### Search for a chosen density of states near the Fermi level among crystals of space group Imm2 that contain nitrogen

A density of states near the Fermi level of 0.15 states/eV per atom, within 0.02 states/eV per atom, is sought among 11 crystals of space group Imm2 that contain nitrogen. Candidates are calculated one after another with PBEsol in Quantum ESPRESSO. The volume per atom of every candidate is known from earlier calculations. It is listed in the following table.

```
candidate  volume per atom (Å³)
HfTiNbN3                 10.455
AlIn2As2N                21.025
Ti3MoCN                  12.522
VWN2                      9.245
Zr3HfNbN5                11.451
NbVN2                     9.569
Al3As2N                  17.762
V4Mn4N                   10.955
Al3AsN2                  13.444
In2BAsN2                 14.692
ZrVN2                    10.339
```

Among crystals of space group Imm2 that contain nitrogen, a larger volume per atom mostly goes with a lower density of states near the Fermi level, according to earlier results. The search made use of this.

The search starts with V4Mn4N. The result is 0.98 states/eV per atom. This is too high. A crystal with a larger volume per atom is next. This is Al3As2N, with a volume per atom of 17.762 Å³. It gives 0.04 states/eV per atom. This lies below the target. A smaller volume per atom is needed. Al3AsN2 has 13.444 Å³ and gives 0.14 states/eV per atom. This crystal is therefore the one sought.